Using PBEsol in SIESTA 5.4.2, we look for the strain along [100] under uniaxial stress that brings the band gap of NaMgBO3 (C2/c) to 3.698 eV, within 0.005 eV. We can run calculations at -1, -0.5, 0, +0.5 and +1 % and at no other settings.

A first calculation at 0 % yields 3.678 eV. That is too low, and a single run does not show which way to go, so a second run is made at +1 %. It gives 3.632 eV. A straight line through the last two runs reaches the target at about −0.43 %. The nearest available setting is −0.5 %, which gives 3.700 eV. The result lies within the tolerance, which ends the search after three runs.

The runs mentioned on this page are tabulated below in the sequence they were done.

| strain (%) | band gap (eV) |
|---|---|
| 0 | 3.678 |
| 1 | 3.632 |
| −0.5 | 3.700 |